The biaxial strain in the (0001) plane at which SnS2 (CdI2 type) reaches a given strain normal to the plane

Target: a strain normal to the plane of 1.0 % for SnS2 (CdI2 type), within 0.2 %. Variable: biaxial strain in the (0001) plane. Method: optB86b-vdW in VASP 6.6.1. Only the following settings are available: -2, -1, +1 and +2 %.

A first calculation at -2 % yields 1.8 %.

Because a crystal that is stretched in a plane usually gets thinner across it and the current value is too high, the next setting to try is +1 %. This yields -1.0 %.

From the last two runs, a straight line puts the target at about -1.1 %. At -1 % the value is 0.9 %.

That meets the tolerance, and the search stops after three runs.